**Matching a wanted band gap among crystals that contain bismuth**

The search covers 12 crystals that contain bismuth. The goal is a band gap of 2.55 eV, within 0.10 eV. One by one, candidates get a PBEsol calculation in VASP 6.6.1. The atom positions and cell shapes come from an earlier relaxation with PBE. Here are the candidates with their mean atomic mass, which is already known.

```
candidate  structure  mean atomic mass (u)
MgScBiSb      P4/nmm                100.00
PtBi2           P31m                204.35
SrCuBiSe3       Cmcm                 99.51
TiRu2BiO6         R3                 55.50
KZr2BiO6        C2/m                 52.65
In3Au8Bi       P-6m2                177.43
Ca2VBiO6        I4/m                 43.61
Ge2Bi2Te5         Cm                133.47
NaBiO2        P2_1/m                 65.99
BiVO4       I4_1/amd                 53.99
Tl6BiSb5       P-4m2                170.34
BaCdBiF       P4/nmm                119.43
```

For crystals that contain bismuth, earlier results point one way. When the mean atomic mass is higher, the band gap is mostly smaller. That helps decide which candidate to try. SrCuBiSe3 comes first. It gives 1.07 eV. That is too low. So the next crystal should have a lower mean atomic mass. We pick KZr2BiO6, with 52.65 u. It gives 2.95 eV. A linear estimate puts the ideal mean atomic mass at about 62.62 u. Among those left, NaBiO2 is nearest with 65.99 u. It gives 1.41 eV. A linear estimate points to a mean atomic mass near 56.11 u. The nearest remaining candidate is TiRu2BiO6, with 55.50 u. Its result is 0.00 eV. Against expectation, TiRu2BiO6 moved the value away from the target. The mean atomic mass is only part of the story. We keep looking. To bring the value up, we need a lower mean atomic mass. BiVO4 has 53.99 u and gives 2.60 eV. That matches the target of 2.55 eV. The search ends here, after five runs.